Among 12 crystals of space group P-6m2, one is sought whose formation energy equals -2.2341 eV/atom within 0.1000 eV/atom. Each candidate is calculated in turn with SevenNet-l3i5 in SevenNet 0.13.0. From earlier calculations, the mean nearest-neighbour distance is known for every candidate. The values are shown below.

| candidate | mean nearest-neighbour distance (Å) |
|---|---|
| Sc2AlInO6 | 2.0145 |
| Sc2CdSnO6 | 2.0663 |
| Co12PdIr3 | 2.5011 |
| WMoN2 | 2.1681 |
| Al5CuRu | 2.6314 |
| AgAu2Pd | 2.8760 |
| Ta2NbVC4 | 2.2341 |
| Ti2PBr | 2.5428 |
| BaNa4CS | 2.7294 |
| Fe2TeSe | 2.4798 |
| Sc2AlBiO6 | 2.0528 |
| TaWMo2C4 | 2.1050 |

Earlier results for crystals of space group P-6m2 show that those with a larger mean nearest-neighbour distance mostly have a higher formation energy. This guides the choice of candidates.

The first calculation is made for WMoN2 and yields -0.2343 eV/atom. This is too high, so the next candidate should have a smaller mean nearest-neighbour distance: Sc2AlInO6, with 2.0145 Å. It gives -2.8039 eV/atom. A straight line through the last two results places the target at a mean nearest-neighbour distance of about 2.0486 Å. Of the remaining candidates, Sc2AlBiO6 comes nearest, with 2.0528 Å, and it gives -2.5356 eV/atom. Because the last result is too low, the search moves to a crystal with a larger mean nearest-neighbour distance, namely TaWMo2C4 (2.1050 Å). The result is 0.0101 eV/atom. A straight line fitted to the previous two results reaches the target at a mean nearest-neighbour distance of about 2.0590 Å. Of those not yet calculated, Sc2CdSnO6 (2.0663 Å) comes nearest and yields -2.2121 eV/atom. This is close enough to the target of -2.2341 eV/atom, and the search among the crystals ends here.